The objective was a mean nearest-neighbour distance of 2.2859 Å (tolerance 0.0030 Å) for CdP2 (I4_122), adjusted through the share of Cd replaced by Zn. Runs were done in UPET with PET-OMAD-S. No runs could be made outside the settings 0, 25, 50, 75 and 100 %.

The starting point was 0 %. The result was 2.3364 Å. The initial setting was at one end of the range, and the result was too high. All remaining candidates lay on one side of it. The next run used 50 % and gave 2.3009 Å.

A straight-line estimate through the last two results gave roughly 71 %. Rounded to the nearest available setting, 75 %, this yielded 2.2851 Å. The result met the target of 2.2859 Å within the tolerance, so no further runs were made.